The search looked for a band gap of 0.546 eV, within 0.040 eV, among 10 crystals that contain platinum. Each candidate was calculated in turn in GPAW with local orbitals at the LDA level. All crystals were taken in structures that had already been relaxed with r2SCAN+D3(BJ).

The candidates are listed below with their known mean atomic mass.

```
candidate  structure  mean atomic mass (u)
Pt2Se3S        P-3m1                   110
PtSe2      CdI2 type                   118
Pt2TeSe3        P2/m                   126
TiPtTe4         P2/m                   126
HfPtS4         P-3m1                    84
PtSn3S8        P-3m1                    67
PtSnS4          P3m1                    74
PtSnS4          P2/m                    74
TaPtSe4         P2/m                   115
Pt2SeS3        P-3m1                    94
```

The search was guided by a trend seen earlier for crystals that contain platinum: where the mean atomic mass was higher, the band gap was mostly smaller.

For the first candidate, Pt2SeS3, the result was 0.245 eV. To raise the value, HfPtS4 was calculated next, its mean atomic mass being 84 u and thus lower. The result was 0.529 eV. The crystal therefore met the requirement, and the search stopped here.